The question is at which pressure the density of SiSn2C (R3m) reaches 6.15 g/cm³, within 0.02 g/cm³. We answer it with rev-vdW-DF2 calculations in VASP. Only the settings 0, 2, 4 and 6 GPa can be used here, so any value in between has to be judged from these runs.

Run 1 is at 0 GPa and yields 5.67 g/cm³. At this point the result is too low. It is known that pressure raises the density. Following that, the next run uses 4 GPa, and the value there is 6.00 g/cm³. Drawing a straight line through the last two results, the target falls at about 5.8 GPa. The nearest setting we can use is 6 GPa. It gives 6.14 g/cm³. That result is close enough to the target, and the search ends.